We calculate the ionisation energy of 11 films with (010) faces with LDA in Quantum ESPRESSO, one candidate at a time, until one comes within 0.1 eV of 5.3 eV. Before these calculations, the crystal structures had been relaxed with r2SCAN.

Each candidate's band gap is known from previous calculations and is listed below.

```json
[
  {"candidate": "NaMoO3F(010)", "crystal structure": "P2_1/m", "film": "3.7 Å", "band gap (eV)": 3.79},
  {"candidate": "AlBN2(010)", "crystal structure": "Cm", "film": "6.7 Å", "band gap (eV)": 2.07},
  {"candidate": "TlBS3(010)", "crystal structure": "P2_1/c", "film": "5.9 Å", "band gap (eV)": 1.98},
  {"candidate": "MgZn2O3(010)", "crystal structure": "Imm2", "film": "19.4 Å", "band gap (eV)": 1.54},
  {"candidate": "SnSiO4(010)", "crystal structure": "P2_12_12", "film": "4.9 Å", "band gap (eV)": 2.94},
  {"candidate": "Al3As2P(010)", "crystal structure": "Imm2", "film": "17.9 Å", "band gap (eV)": 0.95},
  {"candidate": "Al2GaAs3(010)", "crystal structure": "Imm2", "film": "6.1 Å", "band gap (eV)": 0.35},
  {"candidate": "GeSe2O6(010)", "crystal structure": "P2_1/c", "film": "7.0 Å", "band gap (eV)": 3.35},
  {"candidate": "ScOF(010)", "crystal structure": "P2_1/c", "film": "5.1 Å", "band gap (eV)": 2.70},
  {"candidate": "CsCN(010)", "crystal structure": "Amm2", "film": "8.6 Å", "band gap (eV)": 4.32},
  {"candidate": "LiHC2O2(010)", "crystal structure": "P-1", "film": "14.1 Å", "band gap (eV)": 2.94}
]
```

Earlier results for films with (010) faces show that those with a larger band gap mostly have a higher ionisation energy. This guides which candidate to try next.

The first candidate is GeSe2O6(010), and its ionisation energy comes out at 7.8 eV. That is too high, so we move to a crystal with a smaller band gap: Al3As2P(010), at 0.95 eV. It gives 5.6 eV. Going by a straight line through the last two points, the target should sit at a band gap of about 0.62 eV. The best match still available is Al2GaAs3(010), with 0.35 eV. Its result is 5.4 eV. That matches 5.3 eV within the tolerance, so this crystal is the one, found after three runs.